At which biaxial strain in the (10-10) plane does the volume per atom of GaCuS2 (P3m1) reach 18.304 Å³, within 0.040 Å³? To answer this, calculations with PET-OMAD-S in UPET 0.3.1 are run at several settings. A run is possible at each of -2, -1, 0, +1 and +2 %, and these are the only settings we can use.

The search opens with a run at 0 %, and the result is 18.471 Å³.

The result up to this point is too high. It is known that stretching a crystal usually gives it more volume, so the setting has to be shifted accordingly, and with -1 % the calculation gives 18.292 Å³. The target is met at -1 %, where the result is 18.292 Å³. This took two runs.